For Al2B3P5 (Cm), the mean nearest-neighbour distance is to be brought to 2.148 Å within 0.005 Å by choosing the share of P replaced by As. Runs use PET-MAD-S 1.6+D3(BJ) in UPET. No setting other than 0, 40, 60, 80 and 100 % can be run.

The search begins at 80 %, which gives 2.122 Å. This falls short, but a single run gives no direction. A second run, at 40 %, gives 2.078 Å. The step took the value further off. On the other side, at 100 %, the result is 2.148 Å. The result is within the tolerance. The search is complete after three runs.